At which biaxial strain in the (0001) plane does the volume per atom of GaInAsN (P3m1) reach 18.586 Å³, within 0.040 Å³? This question is answered by calculations with PBEsol in VASP 6.6.1. Calculations can be carried out only at the following settings: -1, 0, +1 and +2 %.

The first run, at 0 %, gives 18.849 Å³. Because the current value is too high and stretching a crystal usually gives it more volume, the setting is moved accordingly. The run at -1 % gives 18.604 Å³. This agrees with the target of 18.586 Å³ within the tolerance, which concludes the search after two runs.